We vary the biaxial strain in the (0001) plane for Al5Co2 (P6_3/mmc). The goal is a volume per atom of 13.178 Å³, within 0.060 Å³. The calculations use r2SCAN in VASP 6.6.1. The calculations can be done only at -3, -1.5, 0, +1.5 and +3 %.

A first run at 0 % gives 13.438 Å³. The result so far is too high. We know that stretching a crystal usually gives it more volume. So the next run uses −1.5 %. It gives 13.138 Å³. The tolerance is met. The search took two runs in total. The runs can be interpolated. Exactly 13.178 Å³ then corresponds to about −1.30 %.